We determine, with PBE calculations in CP2K 2026.2, the share of Pd replaced by Ru that brings the formation energy of Ni2Pd3PtSi3 (Amm2) to -0.622 eV/atom within 0.007 eV/atom. Calculations are available only at 0, 33.3, 66.7 and 100 %.

The search begins at 33.3 %, with a result of -0.555 eV/atom.

This is too high, and one run does not show in which direction to go, so a second run is made at 100 %. It gives -0.476 eV/atom.

Reversing the direction, the next run at 0 % gives -0.621 eV/atom.

This meets the target of -0.622 eV/atom within the tolerance, and no further runs are needed.